Which of 13 crystals of space group I4mm has a formation energy of −0.4007 eV/atom, to within 0.1000 eV/atom? To answer this, the formation energy is calculated candidate by candidate with PBEsol, using VASP 6.6.1.

For each candidate, the mean nearest-neighbour distance is already known from previous calculations, as the table shows.

| candidate | mean nearest-neighbour distance (Å) |
|---|---|
| Ta4SeS3N4 | 2.280 |
| RuWO5 | 1.852 |
| SrCaRuO4 | 2.061 |
| WPbO5 | 1.871 |
| HfWSe5 | 2.394 |
| BaIn2AgIr | 2.846 |
| NbW3Si7Ge | 2.623 |
| AlGaInSb3 | 2.738 |
| BaSrTi2O6 | 2.082 |
| Ti2Al2RhIrRu2 | 2.598 |
| RbLaTiO4 | 2.175 |
| SrPd2AsP | 2.584 |
| HfCrRuN3 | 2.061 |

The choice of candidate follows a trend seen in earlier results for crystals of space group I4mm: where the mean nearest-neighbour distance is larger, the formation energy is mostly higher as well.

As the first candidate we take SrCaRuO4. Its formation energy comes out at −2.2100 eV/atom.

This is too low, so the next candidate should have a larger mean nearest-neighbour distance. We choose NbW3Si7Ge, whose mean nearest-neighbour distance is 2.623 Å, and obtain −0.4227 eV/atom.

With this value inside the tolerance, the crystal sought has been found, and the search ends after two runs.